### Setting the band gap of PbTiO3 (Amm2) by varying the biaxial strain in the (100) plane

The task is to find the biaxial strain in the (100) plane at which PbTiO3 (Amm2) has a band gap of 2.033 eV, to within 0.010 eV. Each run uses PBEsol in VASP. The geometries are those obtained by relaxing each crystal with PBE. Runs can only be done at -3, -2, -1 and 0 %. Nothing in between is available.

The search begins at 0 %, with a result of 2.165 eV. With the first run at an extreme setting giving too high a value, there was only one way to go, and -1 % was run next, giving 2.091 eV. Joining the last two results by a straight line gives about -1.8 % for the target. At -2 %, the nearest setting, the result is 2.027 eV. The target of 2.033 eV is met within the tolerance, and the search finishes after three runs.